Selecting from crystals of three elements by effective electron mass

From a set of 11 crystals of three elements, a crystal with an effective electron mass of 0.27 mₑ, within 0.01 mₑ, is to be found. For this, PBEsol calculations in VASP 6.6.1 are carried out on one candidate after another.

Earlier calculations provide the band gap for every candidate. These values are given in the following table.

| candidate | band gap (eV) |
|---|---|
| LaCuS2 (P2_1/c) | 1.205 |
| ScGaO3 (I4/mcm) | 2.519 |
| Li8Te3O (Pm-3m) | 1.421 |
| K2AuAs (Cmcm) | 0.914 |
| Li3SbO4 (Pmn2_1) | 2.698 |
| Zn3CdSe4 (P-43m) | 0.968 |
| LiH2N (I-4) | 3.241 |
| ZnAl2Se4 (I-4) | 2.201 |
| Ca2In2O5 (Pmm2) | 1.248 |
| GaBiO3 (cubic perovskite) | 1.278 |
| CsRb7O4 (P-43m) | 1.462 |

Among crystals of three elements, earlier results indicate that a larger band gap mostly goes with a larger effective electron mass. The search uses this as a guide. The search starts with LaCuS2, for which the calculation gives 0.47 mₑ. This is above the target, so a crystal with a smaller band gap is taken next. The choice is K2AuAs, whose band gap is 0.914 eV, and it gives 0.27 mₑ. With this result inside the tolerance, the search identifies this crystal as the one sought.